For LaAlO3 (cubic perovskite), which strain along [111] under uniaxial stress gives a mean nearest-neighbour distance of 2.0601 Å? A result within 0.0007 Å counts. We find out with PW91 in GPAW. Keep the available settings in mind. They are -1.6, -0.8, 0, +0.8 and +1.6 %, and nothing in between.

At 0 %, the first run gives 2.0654 Å.

With the value too high, we look to what we know: stretching a crystal usually moves its atoms apart. This points to −0.8 %, which gives 2.0603 Å. That is within the tolerance, so the search stops here.